## Screening crystals that contain niobium for a target effective electron mass

This search covers 12 crystals that contain niobium. The aim is an effective electron mass of 0.404 mₑ, with a tolerance of 0.020 mₑ, and the effective electron mass is computed with PBEsol in VASP 6.6.1 for one candidate at a time. We start from the band gap of each candidate, which earlier calculations provide:

| candidate | band gap (eV) |
|---|---|
| NbAlPb2O6 (Fm-3m) | 2.5 |
| NbAsO4 (Pnna) | 2.4 |
| CaLiHfNbO6 (F-43m) | 2.5 |
| SrLi2Nb2O7 (Cmcm) | 1.8 |
| TaNbAs2O10 (Pm) | 0.7 |
| Ba2LaNbO6 (C2/m) | 3.1 |
| LuNbO4 (I4_1/amd) | 4.0 |
| NaNbSe2 (P6_3/mmc) | 0.5 |
| SrCa2Zr2Nb2O12 (R-3m) | 2.2 |
| NbAlO4 (Cmmm) | 1.4 |
| LiNbS3 (R3c) | 0.6 |
| Nb4Fe3RuSb4 (P-43m) | 0.4 |

For crystals that contain niobium, previous results suggest that the band gap and the effective electron mass tend to rise together: a larger band gap mostly means a larger effective electron mass. The search makes use of this.

1. The search begins with SrCa2Zr2Nb2O12, with an effective electron mass of 0.540 mₑ.
2. The target lies lower, so we went to a crystal with a smaller band gap: NbAlO4, at 1.4 eV, which gives 0.840 mₑ.
3. Here the rule of thumb fails. NbAlO4 moves away from the target, so more than the band gap matters. Since the value is too high, we picked Nb4Fe3RuSb4, which has a smaller band gap of 0.4 eV. The result is 0.304 mₑ.
4. A straight line through the last two results puts the target at a band gap of about 0.6 eV. Of the remaining candidates, LiNbS3 (0.6 eV) comes nearest, and it gives 0.409 mₑ.

This crystal is the one we were looking for, so the search stops here.